Calculations with PET-MAD-S 1.6 in UPET were used to determine the biaxial strain in the (10-10) plane for which AlInAsP (R3m) reaches a mean nearest-neighbour distance of 2.446 Å, within 0.002 Å. The available runs are restricted to -2, -1, 0, +1 and +2 %, and intermediate settings were not computed.

We started at 0 %, which gives 2.475 Å. Given that stretching a crystal usually moves its atoms apart, a value that is too high points toward −2 %, and the run there gave 2.446 Å. This is within the tolerance, which ends the search after two runs.